At which share of Zn replaced by Mg does the lattice parameter a of Zn3CdSe2S2 (Cmm2) reach 8.2470 Å, within 0.0200 Å? Calculations with PBEsol in VASP answer this. At settings other than 0, 33.3, 66.7 and 100 %, no runs can be done.

A first calculation at 33.3 % returns 8.0706 Å.

With the value below target and no direction yet known, a run at 100 % follows and yields 8.2443 Å.

This falls within the tolerance, so the search for 8.2470 Å ends with two runs.